Which of these 10 crystals that contain hafnium has a formation energy of -1.60 eV/atom, within 0.07 eV/atom? We find out by calculating one candidate after another with MACE-MPA-0+D3(BJ) in MACE 0.3.16. From earlier calculations, the volume per atom of each candidate is already known:

```
candidate,structure,volume per atom (Å³)
HfAl2SnO6,P4/mmm,10.157
ZrHf3Se2S6,Cm,22.268
ZrHfTi2O8,I-4m2,12.360
Hf2SeS3,P3m1,22.313
HfSn3O8,I-42m,11.497
HfS2,CdI2 type,21.589
NaHf2BiO6,P4mm,14.085
HfTiSe4,I4_1/amd,25.833
ZrHfSi2O8,I-4,9.927
ZrHfN2O,Cm,11.970
```

Earlier results on crystals that contain hafnium link the two properties. Where the volume per atom is larger, the formation energy is mostly higher as well, and this guides which candidate to try.

The first run, for ZrHfN2O, gives -2.27 eV/atom. The value falls short. A larger volume per atom should help, so NaHf2BiO6, at 14.085 Å³. It gives -2.86 eV/atom. NaHf2BiO6 went the wrong way, against the rule of thumb. The volume per atom does not decide everything. We continue. Since that is too low, we pick a crystal with a larger volume per atom, namely ZrHf3Se2S6 at 22.268 Å³. It gives -1.60 eV/atom. That fits, so the search stops with this crystal after three runs.